Tuning the pressure of HgTe (zinc blende) through the biaxial strain in the plane normal to [001]

To see where the pressure of HgTe (zinc blende) comes to 1.0 GPa within 0.1 GPa, I varied the biaxial strain in the plane normal to [001] and calculated each case with LDA in the unnamed code. The settings available to me are -3, -2.5, -2, -1.5, -1, -0.5, +0.5, +1, +2 and +3 %, and nothing in between.

At -2.5 %, the first result was 0.7 GPa. The last result was too low, and since stretching a crystal lowers the pressure in it, -3 % was the sensible next setting. That run gave 0.9 GPa. That falls within the tolerance, so I did not need further runs. It took two runs in all.